### The pressure needed for a target lattice parameter c in Y2MnFeO6 (P-6m2)

For Y2MnFeO6 (P-6m2) we search for the pressure that gives a lattice parameter c of 10.902 Å within 0.020 Å. Each run is a PBEsol calculation in the unnamed code. Runs are possible only at 0, 4, 8 and 16 GPa.

At 16 GPa the result is 10.826 Å. Our last value was too low, and since pressure usually shortens the lattice parameters, we know where to look next. The run at 4 GPa gives 11.038 Å.

Fitting a straight line to the last two runs gives an estimate of about 11.7 GPa. We take 8 GPa, as close as we can get, and obtain 10.914 Å. 10.914 Å at 8 GPa meets the target of 10.902 Å, so we stop here after three runs.